This section determines the biaxial strain in the (100) plane at which the electronic permittivity of Y2ScInN4 (C2/m) reaches 9.376, within 0.010, using PBE calculations in Quantum ESPRESSO 7.5. Runs can be carried out at -1, 0, +1 and +2 %, and at no other setting.

The opening run is made at +2 % and gives 9.539. The value from the first run, made at the end of the available range, is too high. The search accordingly moves to the settings that remain on one side, beginning with +1 %, which gives 9.444. The last two runs, joined by a straight line, point to roughly +0.3 %. At 0 %, the closest setting that can be used, the result is 9.380. With the result inside the tolerance, the search is complete after three runs.